### TiVCo2 (Pmm2) and biaxial strain in the (001) plane: a step-by-step search for a wanted Fermi velocity

Our question is at what biaxial strain in the (001) plane the Fermi velocity of TiVCo2 (Pmm2) reaches 2.279 ×10⁵ m/s, allowing a tolerance of 0.007 ×10⁵ m/s. To answer it, we run calculations with PBE in VASP. Only -1.2, 0, +1.2 and +2.4 % are available as settings for the runs, and any answer must be chosen from among them.

The first run is made at 0 % and gives a value of 2.327 ×10⁵ m/s.

So far the result is too high. With only one point we do not know which way the setting should move, so a second run at +2.4 % follows, giving 2.238 ×10⁵ m/s.

A straight line through the last two runs reaches the target at about +1.3 %. The nearest setting available is +1.2 %, and it gives 2.283 ×10⁵ m/s.

That result is close enough to the target, 2.279 ×10⁵ m/s, and the search ends after three runs.

For reference, here are all of these runs again, in the order they were made.

| strain (%) | mean Fermi velocity (×10⁵ m/s) |
|---|---|
| 0 | 2.327 |
| 2.4 | 2.238 |
| 1.2 | 2.283 |